Among 8 crystals that contain zirconium, a crystal with a density of states near the Fermi level of 0.454 states/eV per atom, within 0.020 states/eV per atom, was sought. Candidates were calculated one after another with PBE in CP2K.

Values of the mean nearest-neighbour distance for all candidates came from earlier calculations and are shown below.

```
candidate	structure	mean nearest-neighbour distance (Å)
Zr4AlIn	P-6m2	2.8973
ZrVSnC	Pmm2	2.2338
ZrVSi	P4/nmm	2.6225
ZrV3C4	R-3m	2.1339
ZrSiCN	P4/mmm	2.1742
ZrH2	fluorite	2.0891
ZrCoSi2	P4/mmm	2.7197
ZrNb3C4	R-3m	2.2664
```

Earlier results for crystals that contain zirconium showed that those with a larger mean nearest-neighbour distance mostly had a higher density of states near the Fermi level, and this guided the choice of candidates. The search began with Zr4AlIn, which gave 1.029 states/eV per atom. The value exceeded the target, and ZrVSnC, whose mean nearest-neighbour distance of 2.2338 Å was smaller, was calculated next. It gave 0.777 states/eV per atom. This was too high, so a crystal with a smaller mean nearest-neighbour distance was tried next: ZrH2, with a mean nearest-neighbour distance of 2.0891 Å. It gave 0.466 states/eV per atom. This crystal met the target within the tolerance, which concluded the search after three runs.